We searched for the pressure at which the phonon-limited resistivity at 300 K of ScSb (rock salt) equals 14.15 μΩ cm to within 0.10 μΩ cm. All runs used PBEsol as implemented in ABINIT. The accessible settings are restricted to 0, 1.5, 3 and 6 GPa.

At 0 GPa, the first calculation gave 15.04 μΩ cm.
Starting at the limit of the range, the first run gave too high a value. The remaining settings all lie on one side of it. Of these, 3 GPa comes next. Its run gives 13.62 μΩ cm.
Drawing a straight line through the last two results gives about 1.9 GPa for the target. The closest setting available, 1.5 GPa, gave 14.21 μΩ cm.
This meets the tolerance. In total, the search required three runs.